You wanted to know at which thickness of a film with (100) faces SnSiO4 (P-42_1m) has a mean nearest-neighbour distance of 1.69 Å, to within 0.01 Å. I ran MACE-MPA-0+D3(BJ) in MACE at several settings to find out. The setup allows runs at 4.5, 6.8, 9.1 and 11.3 Å, but not at any other setting.

I started at 11.3 Å, which gave 1.77 Å. After the first result came back too high at an end of the range, the search could only go one way. 6.8 Å was next in line and returned 1.73 Å. Since the last step moved toward the target without reaching it, I continued to 4.5 Å and got 1.70 Å. Since that falls inside the tolerance, no further runs were needed. In total it took three runs.